## Identifying crystals that contain carbon with a target minimum direct gap

This study searches 16 crystals that contain carbon for a minimum direct gap of 3.039 eV within 0.200 eV. Each candidate is evaluated in turn with AM05 as implemented in VASP 6.6.1. The volume per atom of each candidate, known from earlier calculations, is listed below.

```json
[
  {"candidate": "GeC", "structure": "P3m1", "volume per atom (Å³)": 12.101},
  {"candidate": "Na2Mg2CS", "structure": "P4mm", "volume per atom (Å³)": 18.126},
  {"candidate": "SrC2", "structure": "I4/mmm", "volume per atom (Å³)": 18.797},
  {"candidate": "Mg2Ag2CS", "structure": "P4mm", "volume per atom (Å³)": 17.600},
  {"candidate": "GeC", "structure": "wurtzite", "volume per atom (Å³)": 12.091},
  {"candidate": "SiC4", "structure": "R-3m", "volume per atom (Å³)": 7.513},
  {"candidate": "HfC", "structure": "zinc blende", "volume per atom (Å³)": 15.542},
  {"candidate": "SiSnC2", "structure": "P3m1", "volume per atom (Å³)": 13.131},
  {"candidate": "CO2", "structure": "P6_222", "volume per atom (Å³)": 8.113},
  {"candidate": "Mg2C3", "structure": "Pnnm", "volume per atom (Å³)": 12.536},
  {"candidate": "TiSiC2", "structure": "P6_3mc", "volume per atom (Å³)": 11.534},
  {"candidate": "GeC3O8", "structure": "C2", "volume per atom (Å³)": 8.983},
  {"candidate": "SiC", "structure": "P6_3mc", "volume per atom (Å³)": 10.322},
  {"candidate": "HfSnC2", "structure": "P-4m2", "volume per atom (Å³)": 15.930},
  {"candidate": "MgCN2", "structure": "R-3m", "volume per atom (Å³)": 10.936},
  {"candidate": "CaC2", "structure": "I4/mmm", "volume per atom (Å³)": 15.678}
]
```

In the case of crystals that contain carbon, earlier work shows that a larger volume per atom is largely associated with a smaller minimum direct gap, and the search is steered accordingly.

1. The initial calculation, for Mg2Ag2CS, returns a minimum direct gap of 0.422 eV.
2. Since the result lies below the target, the next candidate should have a smaller volume per atom. The choice is GeC (wurtzite) (12.091 Å³), giving 2.822 eV.
3. A linear estimate based on the two latest results gives a volume per atom of about 11.593 Å³. The closest remaining crystal, TiSiC2 (11.534 Å³), yields 0.992 eV.
4. TiSiC2 does not follow the expected trend, as its result lies further from the target. Evidently the volume per atom is not decisive on its own, and further candidates are calculated. Since the result lies below the target, the next candidate should have a smaller volume per atom. The choice is CO2 (8.113 Å³), giving 6.290 eV.
5. Joining the two most recent results with a straight line indicates a volume per atom of roughly 10.212 Å³. SiC, at 10.322 Å³, is the closest remaining choice and returns 3.020 eV.

Agreement with 3.039 eV is achieved within the tolerance, identifying this crystal as the one sought.